The task is to find, among 13 crystals that contain nitrogen, one with a shear modulus of 84.1 GPa, to within 4.0 GPa. Each candidate needs its own SevenNet-0 calculation in SevenNet.

We start from known values. The next table gives the volume per atom of each candidate from earlier work.

| candidate | volume per atom (Å³) |
|---|---|
| La2C2BrN4Cl (P-1) | 16.8 |
| Sc4N3F3 (C2) | 13.0 |
| YScN2 (P3m1) | 15.6 |
| HfMo3N4 (P2/m) | 10.4 |
| Hf2CN (P4/mmm) | 12.1 |
| ZrHf3Ti2N6 (C2/m) | 11.2 |
| W2MoN3 (Imm2) | 10.4 |
| YSc2N3 (P-3m1) | 12.6 |
| Hf2CN4 (P-3m1) | 12.3 |
| Al2Ga3InN6 (P3m1) | 12.0 |
| GdCN2F (Cmcm) | 12.5 |
| Al2Ga4SbN5 (P3m1) | 13.8 |
| NbMoN2 (Pmm2) | 10.7 |

For crystals that contain nitrogen, previous calculations show that volume per atom and shear modulus mostly move in opposite directions. A larger volume per atom thus points to a lower shear modulus, and we choose accordingly.

The search begins with Al2Ga4SbN5. The calculation yields a shear modulus of 33.2 GPa.

To raise the value, you take ZrHf3Ti2N6, with a smaller volume per atom (11.2 Å³), and obtain 108.4 GPa.

The last two points suggest, on a straight line, a volume per atom of roughly 12.0 Å³. Among the remaining crystals Al2Ga3InN6 is closest, at 12.0 Å³. Its result is 84.3 GPa.

That matches the target of 84.1 GPa, and the search ends after three runs.